The aim is to find, among 9 films that contain tellurium, one with an ionisation energy of 4.963 eV within 0.030 eV. Candidates are calculated one by one using LDA in Quantum ESPRESSO. Before these calculations, all structures had been relaxed with r2SCAN.

Earlier calculations give the following values of band gap for the candidates.

| candidate | crystal structure | film | band gap (eV) |
|---|---|---|---|
| PbTe(001) | rock salt | 19.3 Å | 0.95 |
| Cd2TeSe(11-20) | P3m1 | 8.9 Å | 1.35 |
| ZnHgTeSe(11-20) | R3m | 8.6 Å | 0.85 |
| Ge2TeSe(010) | Cm | 12.1 Å | 0.67 |
| GaHgSbTe(11-20) | R3m | 11.1 Å | 0.52 |
| MgTe2(110) | Pa-3 | 12.4 Å | 0.89 |
| HgCdTe2(11-20) | P3m1 | 11.5 Å | 0.79 |
| Cd2TeS(11-20) | R3m | 8.7 Å | 1.26 |
| GeSnTeSe(11-20) | R3m | 10.5 Å | 0.54 |

The search draws on a trend seen in earlier results for films that contain tellurium, where a larger band gap mostly comes with a higher ionisation energy. The search starts with MgTe2(110). Its ionisation energy comes out at 5.011 eV. Too high. The next choice is ZnHgTeSe(11-20), whose band gap of 0.85 eV is smaller, and it yields 5.535 eV. The result for ZnHgTeSe(11-20) moved away from the target, contrary to the rule of thumb, so the band gap does not determine the outcome on its own. The search continues. Since the value is too high, GaHgSbTe(11-20) is tried next because of its smaller band gap of 0.52 eV. Its result is 4.976 eV. With this result inside the tolerance, the crystal sought has been found.